Finding the biaxial strain in its plane at which GaTe (single layer) reaches a chosen minimum direct gap

For GaTe (single layer), the question is what biaxial strain in its plane gives a minimum direct gap of 1.598 eV, within 0.030 eV. Runs at different settings were calculated in ABINIT with PBE. For the relaxation of the crystal structures, PBEsol was used, a different method from the one behind these values. Only a fixed set of settings is available for the runs, namely -1, 0, +1 and +2 %.

The search starts at 0 %, where the result is 2.033 eV. This is too high, and one run alone does not show which way to go, so a second run is made at −1 %. It gives 2.123 eV.

This moved away from the target, so the next run goes in the other direction, to +2 %. This gives 1.597 eV. With this value inside the tolerance, the search is finished.